# Exercise: the biaxial strain in its plane that gives ScBi2SbTe4Se2 (single layer) a chosen band gap

Exercise: at which biaxial strain in its plane does the band gap of ScBi2SbTe4Se2 (single layer) reach 1.28 eV, within 0.01 eV? Calculations with HSE06 in VASP 6.6.1 answer this. All crystal structures had first been relaxed with PBE. We may compute the crystal at 0, +1.5, +3 and +6 % and at no other setting.

We begin at 0 % and obtain 1.32 eV. Too high already at the end setting: this leaves only the settings on one side. Trying +3 % next gives 1.22 eV. A linear estimate gives about +1.2 %. The nearest setting that can be run is +1.5 %. It gives 1.27 eV. This lies within the tolerance, so the search ends after three runs.